Finding a match for a specified density among crystals with the rock-salt structure that contain sulfur

We searched among 10 crystals with the rock-salt structure that contain sulfur for one with a density of 5.14 g/cm³, within 0.10 g/cm³, calculating the density with rSCAN in GPAW for one candidate at a time.

Each candidate's mean atomic mass was known beforehand and is given in the table below.

| candidate | mean atomic mass (u) |
|---|---|
| SrS | 59.8 |
| MgS | 28.2 |
| LaS | 85.5 |
| GeS | 52.3 |
| CuS | 47.8 |
| YS | 60.5 |
| CaS | 36.1 |
| BaS | 84.7 |
| SnS | 75.4 |
| PbS | 119.6 |

Among crystals with the rock-salt structure that contain sulfur, earlier results indicate that a higher mean atomic mass is mostly accompanied by a higher density. This relation was used to select the next candidate.

The search started with MgS, whose density comes out as 2.67 g/cm³.

The value falls short of the target, and we therefore selected SnS, whose mean atomic mass of 75.4 u is higher. Its calculation gives 5.11 g/cm³.

Its value matches the target of 5.14 g/cm³ within the tolerance, so this is the crystal that was sought.